The share of Sn replaced by Hf at which SnSe2 (CdI2 type) reaches a target mean nearest-neighbour distance

At which share of Sn replaced by Hf does the mean nearest-neighbour distance of SnSe2 (CdI2 type) come to 2.6661 Å, within 0.0030 Å? We determine this with PBE+D3(BJ) in VASP 6.6.1. The available settings are 0, 25, 50, 75 and 100 %, and no others.

At 0 %, the first run yields 2.7313 Å. A first result above the target at the outermost setting leaves only one direction open. The search therefore turns to 25 % and finds 2.7002 Å. Drawing a straight line through the last two results, we expect the target at about 52 %. The nearest setting, 50 %, yields 2.6862 Å.

From a linear estimate through the last two runs, the target lies at about 86 %. The closest setting we can use is 75 %, which gives 2.6769 Å. This moves toward the target without reaching it, so the next run lies further on, at 100 %. It gives 2.6662 Å. This is close enough to the target of 2.6661 Å, which ends the search after five runs.